**Which of the crystals that contain strontium has the wanted minimum direct gap**

The aim is to find, among 8 crystals that contain strontium, one whose minimum direct gap is 4.025 eV within 0.080 eV. Candidates are done one at a time, with PBE in ABINIT 10.8.3. The geometries come from an earlier relaxation with r2SCAN.

Known beforehand is the mean atomic mass of every candidate:

| candidate | mean atomic mass (u) |
|---|---|
| SrZrAl2O6 (I-42m) | 32.9 |
| BaSrTi2O6 (Fm-3m) | 41.7 |
| SrCaHfPbO6 (F-43m) | 60.9 |
| Ba3SrTa2O9 (P6_3/mmc) | 67.0 |
| BaSrTi2O6 (P4/mmm) | 41.7 |
| BaSr2Cl6 (P-6) | 58.4 |
| SrZrAl2O6 (P4/mmm) | 32.9 |
| Sr2ZrO4 (I4/mmm) | 47.2 |

For crystals that contain strontium, earlier results link mean atomic mass and minimum direct gap. A higher mean atomic mass usually comes with a larger minimum direct gap. The next candidate is chosen on this basis.

1. The search starts with SrZrAl2O6 (P4/mmm), whose minimum direct gap is 2.356 eV.
2. The value is too low. So the next pick is SrCaHfPbO6, whose mean atomic mass is higher, at 60.9 u. It gives 2.652 eV.
3. The result lies below the target. Next is Ba3SrTa2O9, with a higher mean atomic mass of 67.0 u. It gives 3.969 eV.

This is the crystal that was sought. The search ends.